Our goal here: a lattice parameter c of 3.200 Å for TiB2 (P6/mmm), within 0.001 Å, by choosing the right pressure. All runs are done with r2SCAN in the unnamed plane-wave code. Calculations are limited to this set: 0, 1.5, 3 and 4.5 GPa.

The first setting is 0 GPa, which gives 3.223 Å.

We know that pressure usually shortens the lattice parameters. With the current value too high, that points towards 1.5 GPa, and the run there gives 3.215 Å.

Drawing a straight line through the last two results, the target lies near 4.3 GPa. The nearest available setting, 4.5 GPa, gives 3.200 Å.

This value is close enough to the target, and we stop after three runs.